The density of SrO (rock salt) should come to 5.087 g/cm³, within 0.010 g/cm³. I searched for the biaxial strain in the (001) plane that does this, using PBEsol in Quantum ESPRESSO. Keep in mind that the settings are limited to 0, +0.75, +1.5 and +2.25 %.

I began with a run at 0 %. It came out at 5.119 g/cm³.

We are too high at this point. It is known that stretching a crystal usually lowers its density. That points to +1.5 %, which gives 5.007 g/cm³.

A straight line through the two latest results hits the target near +0.43 %. The nearest setting is +0.75 %, and there the result was 5.063 g/cm³.

The search ends without a match. The target of 5.087 g/cm³ lies between the results for 0 % and +0.75 %, which are neighbouring settings. Both miss the tolerance. +0.75 % comes closest, with 5.063 g/cm³. A line between the two points gives about +0.43 %.